**Which share of In replaced by Al brings GaInAs2 (P3m1) to the wanted volume per atom?**

The task is to find the share of In replaced by Al that brings the volume per atom of GaInAs2 (P3m1) to 22.7 Å³, within 0.1 Å³. Calculations with PBEsol in the unnamed code answer it. We restrict the search to 0, 33.3, 66.7 and 100 %, since the setup allows runs at these settings only.

The first result is 25.4 Å³, at 0 %.
At the outermost setting the first run gives a value that is too high. The remaining candidates all lie on one side, and the next run, with 33.3 %, gives 24.4 Å³.
The last two runs define a straight line that meets the target at roughly 90 %. We take 100 %, the nearest available setting, and obtain 22.7 Å³.
That meets the tolerance, and the search for 22.7 Å³ ends here.